Finding the shear strain between [0001] and [1-100] at which Nb4SiC3 (P6_3/mmc) attains a chosen mean nearest-neighbour distance

The aim here is to find at which shear strain between [0001] and [1-100] the mean nearest-neighbour distance of Nb4SiC3 (P6_3/mmc) comes to 2.226 Å, within 0.001 Å. I answer this with PBEsol calculations in GPAW 26.7.0. Calculations can be carried out only at the following settings: 0, +1.2, +2.4 and +3.6 %.

I started the search at 0 %, which gave 2.251 Å. Starting from an extreme setting gave a value that was too high. With every remaining setting on one side, +2.4 % was tried next, and the result was 2.235 Å. A linear estimate from the last two runs places the target near +3.7 %. I therefore ran at +3.6 %, the closest setting available, and obtained 2.227 Å. With this value inside the tolerance, I stopped the search after three runs in total.

Below, each of the runs described above appears in the order in which I performed it.

```
strain (%)  mean nearest-neighbour distance (Å)
0                                         2.251
2.4                                       2.235
3.6                                       2.227
```